The objective was a band gap of 1.703 eV (tolerance 0.020 eV) for WO3 (P4/ncc), adjusted through the strain along [110] under uniaxial stress. Runs were done in the unnamed plane-wave code with HSE06. The calculations could be set up at -3, -1.5, 0, +1.5 and +3 % and at no other settings.

The first run, at 0 %, gave 2.026 eV.

The first value was above the target. A probe at +3 % was made next and yielded 1.704 eV. The result met the target of 1.703 eV within the tolerance, so no further runs were made.